I looked for the biaxial strain in the (110) plane at which CaO (rock salt) has a mean nearest-neighbour distance of 2.3759 Å, allowing 0.0060 Å either way, using MACE-MPA-0 in MACE 0.3.16. The calculations can only be carried out at -3.6, -2.4, -1.2 and 0 %, so the answer is limited to these settings.

A first run at 0 % gave a value of 2.4162 Å.

It is known that stretching a crystal usually moves its atoms apart. As the value was too high, the next run used −2.4 %, and the result was 2.3582 Å.

Drawing a straight line through the last two results, one arrives at about −1.7 %. The closest setting available is −1.2 %, and it gave 2.3872 Å.

The search ends without a suitable setting. Between the neighbouring settings −2.4 % and −1.2 %, the results enclose 2.3759 Å, yet both fall outside the tolerance. The nearest is −1.2 %, at 2.3872 Å, and linear interpolation places the target at roughly −1.7 %.